### Tuning Ba2HfSe2S2 (I4/mmm) to a target minimum direct gap by way of the biaxial strain in the (001) plane

For Ba2HfSe2S2 (I4/mmm), the biaxial strain in the (001) plane is varied until the minimum direct gap is 0.512 eV within 0.009 eV. Each run is a PBEsol calculation in VASP. Calculations are available at -1.2, 0, +1.2 and +2.4 % and at no other settings.

A first calculation at 0 % yields 0.487 eV. This falls short, and the right direction is not yet known. A second run at −1.2 % gives 0.443 eV. Drawing a straight line through the last two results puts the target near +0.7 %. Next run at +1.2 %, the nearest available, gives 0.530 eV. Neither 0 % nor +1.2 % is within the tolerance, although 0.512 eV falls between their results and no available setting lies between them. Best: +1.2 %, 0.530 eV. Interpolating linearly gives about +0.7 %.